# Screening crystals that contain chromium by elastic constant C33

We want a crystal among 12 crystals that contain chromium whose elastic constant C33 is 412.0 GPa to within 20.0 GPa. Each candidate is calculated separately with PET-OMat-S in UPET.

Each candidate's formation energy is already available from earlier calculations, as shown here.

| candidate | formation energy (eV/atom) |
|---|---|
| Cr6GaSi (R-3m) | -0.06 |
| Ta2CrCN2 (P-6m2) | -0.61 |
| TaCr5N6 (P-6m2) | -0.62 |
| CrCo3Si4 (R3) | -0.47 |
| TiCrWN3 (P-3m1) | -0.72 |
| CrCdTe2 (R3m) | -0.14 |
| Ta2CrMoP4 (P3m1) | -0.72 |
| Cr4N3 (I4/mmm) | -0.41 |
| VCrTe3 (R-3) | -0.26 |
| ZrCr2MoN4 (P3m1) | -0.68 |
| TiCr4C5 (R-3m) | -0.08 |
| Cr4GaInC2 (P-6m2) | -0.08 |

In earlier results on crystals that contain chromium, the elastic constant C33 was mostly lower for those with a higher formation energy. This trend guides the choice. For Cr4GaInC2, the first candidate, the calculated elastic constant C33 is 257.6 GPa. The result lies below the target. A crystal with a lower formation energy comes next, VCrTe3 (-0.26 eV/atom), and gives 75.4 GPa. VCrTe3 goes against the rule of thumb, since its result lies further from the target. The formation energy alone does not decide the outcome. Since the value falls short of the target, we pick TaCr5N6, with a lower formation energy of -0.62 eV/atom. Its result is 857.5 GPa. A straight line through the last two results puts the target at a formation energy of about -0.41 eV/atom. Of the remaining candidates, Cr4N3 comes nearest (-0.41 eV/atom) and gives 420.1 GPa. With this result, the crystal fits the target of 412.0 GPa, and no further candidates are needed. The search took four runs.